The aim is to establish the biaxial strain in the (001) plane for which the density of IrO2 (rutile) lies within 0.04 g/cm³ of 11.78 g/cm³. To this end, runs at several settings were made with PBEsol in the unnamed code. Calculations can be performed only at the following settings: -2.4, -1.2, 0, +1.2 and +2.4 %.

A first calculation at +1.2 % yields 11.62 g/cm³. At this stage the result is too low. It is known that stretching a crystal usually lowers its density, and the search therefore moves to 0 %, where the value is 11.81 g/cm³. It agrees with the target of 11.78 g/cm³ within the tolerance, which concludes the search. Exactly 11.78 g/cm³ would, on interpolation between the runs, correspond to a setting of about +0.19 %.